Screening crystals of space group Pmn2_1 by minimum direct gap

We want a crystal with a minimum direct gap of 2.5 eV, within 0.2 eV, from a list of 10 crystals of space group Pmn2_1. Method: PBE0@PBE, program: GPAW, one candidate per run. The crystal structures were relaxed beforehand with PBE. Known mean atomic mass values for the candidates:

| candidate | mean atomic mass (u) |
|---|---|
| TaNbS5 | 62 |
| NaBiSeS | 86 |
| In2SeS | 85 |
| GaHO2 | 26 |
| LiAgF2 | 38 |
| InHO2 | 37 |
| Al2SeS | 41 |
| HfWO5 | 63 |
| AlHO2 | 15 |
| LuHO2 | 52 |

Earlier work on crystals of space group Pmn2_1 suggests a rule of thumb: where the mean atomic mass is higher, the minimum direct gap is mostly smaller. We follow it here.

First candidate: InHO2, with a minimum direct gap of 4.0 eV. Since the value exceeds the target, the next candidate is LuHO2, whose mean atomic mass is higher at 52 u. Its result is 7.3 eV. The result for LuHO2 goes against the guide, so there is more at play than mean atomic mass. We keep going. Since the value exceeds the target, the next candidate is NaBiSeS, whose mean atomic mass is higher at 86 u. Its result is 2.4 eV. This one fits 2.5 eV within the tolerance, so the search ends here after three runs.